A target band gap among crystals that contain lanthanum

Which of 10 crystals that contain lanthanum has a band gap of 2.51 eV, within 0.10 eV? The band gap is calculated with PBE in VASP for one candidate at a time.

The table below lists each candidate together with its mean atomic mass, which is known beforehand.

```json
[
  {"candidate": "NaLaHfPbO6 (F-43m)", "mean atomic mass (u)": 64.4},
  {"candidate": "La2CuAgAs4 (P-4m2)", "mean atomic mass (u)": 93.6},
  {"candidate": "La3AgSiS7 (P6_3)", "mean atomic mass (u)": 64.8},
  {"candidate": "LaTaVO6 (P312)", "mean atomic mass (u)": 51.9},
  {"candidate": "LaY3O6 (Pm)", "mean atomic mass (u)": 50.2},
  {"candidate": "LaMg2NbO6 (C2/m)", "mean atomic mass (u)": 37.6},
  {"candidate": "La3Si2N3O4 (I-4m2)", "mean atomic mass (u)": 48.2},
  {"candidate": "LaCo2Si2 (I4/mmm)", "mean atomic mass (u)": 62.6},
  {"candidate": "RbLaZrHfO6 (Amm2)", "mean atomic mass (u)": 59.0},
  {"candidate": "La2CoCuSb4 (P-4m2)", "mean atomic mass (u)": 110.9}
]
```

Within crystals that contain lanthanum, earlier results link a higher mean atomic mass to a smaller value of band gap in most cases. The candidates are chosen accordingly.

The calculation for La2CoCuSb4, taken first, yields 0.00 eV. Too low a value calls for a lower mean atomic mass, so NaLaHfPbO6 (64.4 u) follows. It gives 2.49 eV. With this result the search for a crystal matching 2.51 eV is complete.